**Search among sheets that contain sulfur for a target electron affinity**

The task is to find which of 13 sheets that contain sulfur has an electron affinity of 4.2 eV, within 0.1 eV. The electron affinity is calculated for one candidate at a time, with HSE03 in VASP 6.6.1. Before these calculations, all structures were relaxed with PBE.

Previous calculations provide the band gap of all candidates. The table below lists them.

```
candidate    band gap (eV)
Sb2S3                1.649
Mo2TeS3              1.775
HfSn2S6              1.635
HfSn3SeS7            1.279
ZrSn3SeS7            1.208
HfSeS                1.226
GaS                  3.047
HfS2                 1.923
Ga2In6Se5S3          2.188
CrCoS2Br2            1.203
Ga7InSe5S3           2.444
TiSnS4               0.576
Ga2SeS               2.695
```

Among sheets that contain sulfur, a larger band gap mostly goes with a smaller electron affinity. The search uses this to pick candidates.

The first run is for ZrSn3SeS7. It gives 5.8 eV.

The target is lower than this. A larger band gap is needed. Ga7InSe5S3, with 2.444 eV, yields 3.9 eV.

The last two results define a straight line. It reaches the target at a band gap of about 2.249 eV. Ga2In6Se5S3 is nearest among those left, at 2.188 eV, and it gives 4.2 eV.

This value is close enough to the target. No further crystal is checked.